For Ba2Mn3As2O2 (I-4m2), the task is to find the strain along [110] under uniaxial stress at which the maximum atomic spin moment comes to 3.350 μB, give or take 0.020 μB. The runs were done with PBEsol in the unnamed plane-wave code. One thing to be aware of is that the setting cannot be varied freely. Runs are possible at -3, -2, -1 and 0 % and at no other values.

I started at 0 %, which gives 3.458 μB. Starting at an extreme setting has a useful consequence here: the value was too high, so every remaining candidate lies on the same side. The next run used -2 % and returned 3.265 μB. From the last two runs, a linear estimate gives about -1.1 %. Taking the nearest available setting, -1 %, the result is 3.362 μB. This result is within the tolerance, which ends the search.

For reference, here is every run in the order it was done.

```json
[
  {"strain (%)": 0, "max. spin moment of an atom (μB)": 3.458},
  {"strain (%)": -2, "max. spin moment of an atom (μB)": 3.265},
  {"strain (%)": -1, "max. spin moment of an atom (μB)": 3.362}
]
```